**Finding the biaxial strain in the (001) plane that gives AlNi (CsCl type) a desired in-plane stress**

Suppose we need the in-plane stress of AlNi (CsCl type) to be 0.58 GPa, within 0.10 GPa. Calculations with PBE in CP2K tell us which biaxial strain in the (001) plane achieves this. Calculations are available only at the following settings: -1, -0.5, +0.5 and +1 %.

A first calculation at −1 % yields −1.04 GPa. The value so far is too low. Since more stretching needs more tensile stress, the next setting to try is −0.5 %, which gives −0.50 GPa. The last two runs, joined by a straight line, suggest about +0.50 %. We therefore try +0.5 %, the nearest available setting, which gives 0.55 GPa. This is close enough to 0.58 GPa to end the search, which took three runs in total.

Each run mentioned above appears in the table that follows, listed in the sequence in which it was made.

| strain (%) | in-plane stress (GPa) |
|---|---|
| −1 | −1.04 |
| −0.5 | −0.50 |
| 0.5 | 0.55 |